Picking a candidate from crystals of space group Imm2 by transverse speed of sound

This memo tracks a search through 8 crystals of space group Imm2 for a transverse speed of sound of 4.6 km/s, within 0.1 km/s. Each candidate is run separately with PBE in Quantum ESPRESSO 7.5. Here is the mean nearest-neighbour distance of each candidate, taken from earlier calculations:

```
candidate  mean nearest-neighbour distance (Å)
Zn3Te2Se                                  2.55
TaNbN2                                    2.23
AlGa2As2P                                 2.42
MgCd2Te2S                                 2.69
TaNbP2                                    2.54
Mg3Se2S                                   2.51
Al2B3PN4                                  1.76
AlGaInP3                                  2.42
```

Within crystals of space group Imm2, the transverse speed of sound is mostly lower when the mean nearest-neighbour distance is larger, based on earlier results. We lean on that here.

The first candidate is Zn3Te2Se, and its transverse speed of sound comes out at 2.1 km/s. Since the value is too low, we try TaNbN2, which has a smaller mean nearest-neighbour distance of 2.23 Å. Result: 4.6 km/s. This crystal fits the requirement, which wraps up the search after two runs.